# Crystals of three elements: matching a target density

The task is to find which of 10 crystals of three elements has a density of 6.205 g/cm³, within 0.200 g/cm³. The density is calculated for one candidate at a time, with r2SCAN in VASP 6.6.1. The mean atomic mass needs no calculation here. The known values are listed below.

```
candidate	mean atomic mass (u)
MgCdSe2 (R3m)	73.66
Al2GaN3 (I-4m2)	27.62
K2PtCl4 (P4/mmm)	59.30
LaIrGe (I4_1md)	134.59
TiWC2 (P-6m2)	63.93
Al2GaAs3 (P-3m1)	58.08
ZnCu2O4 (I4_1/a)	36.64
SnPb3Se4 (Pmm2)	132.02
Zr3Hf5Si8 (Pm)	86.93
Nb3RuO8 (R-3)	42.32
```

Earlier results for crystals of three elements show a trend. Those with a higher mean atomic mass mostly have a higher density. This guides the choice. The rule applies only to crystals of three elements.

The first candidate is Zr3Hf5Si8. Its density comes out at 8.407 g/cm³. The result is above the target. So a crystal with a lower mean atomic mass comes next: Nb3RuO8, at 42.32 u. It yields 6.565 g/cm³. A linear estimate from the last two results points to a mean atomic mass near 33.60 u. The closest candidate left is ZnCu2O4, with 36.64 u. Its result is 6.270 g/cm³. The target is met by ZnCu2O4, with 6.270 g/cm³. In all, three runs were made.